There are 10 crystals that contain germanium to choose from. We look for one with a formation energy of -0.780 eV/atom, within 0.020 eV/atom. The formation energy is calculated with PET-OMat-S in UPET, one candidate at a time.

Earlier calculations give the mean nearest-neighbour distance of every candidate. These values are listed below.

```
candidate     structure  mean nearest-neighbour distance (Å)
Si6Ge5Sn5            Cm                                 2.50
Ru4Ge3Pb             R3                                 2.52
LaFe2Ge2         I4/mmm                                 2.54
GePbSeS            Pmm2                                 2.74
Ta4Si3Ge           Pmmm                                 2.60
Si7Ge                R3                                 2.36
Ti4Nb4Si5Ge3         Pm                                 2.61
Ge3C               C2/m                                 1.95
W3Si4Ge2             Cm                                 2.62
La2MgGe2         P4/mbm                                 2.89
```

The choice is guided by earlier results for crystals that contain germanium. In those, the mean nearest-neighbour distance and the formation energy mostly move in opposite directions. A larger mean nearest-neighbour distance therefore points to a lower formation energy.

1. We begin with GePbSeS, which gives -0.345 eV/atom.
2. This is too high. So we pick a crystal with a larger mean nearest-neighbour distance: La2MgGe2, with 2.89 Å. It gives -0.772 eV/atom.

The value agrees with -0.780 eV/atom within the tolerance. So this crystal is the one we wanted.